## TiTaMo6 (P4/mmm): choosing the strain along [100] under uniaxial stress to reach a given mean nearest-neighbour distance

The question here is at which strain along [100] under uniaxial stress the mean nearest-neighbour distance of TiTaMo6 (P4/mmm) reaches 2.734 Å, within 0.001 Å. I answered it with EAM calculations in LAMMPS 22 Jul 2025. I could run the calculations only at the following settings: 0, +1, +2 and +3 %.

The starting point was 0 %, where the value came out as 2.750 Å.

Since the first result, taken at the outermost setting, was too high, only one direction was left to explore. The next run used +2 % and returned 2.734 Å. The result meets the target of 2.734 Å within the tolerance, which ended the search after two runs.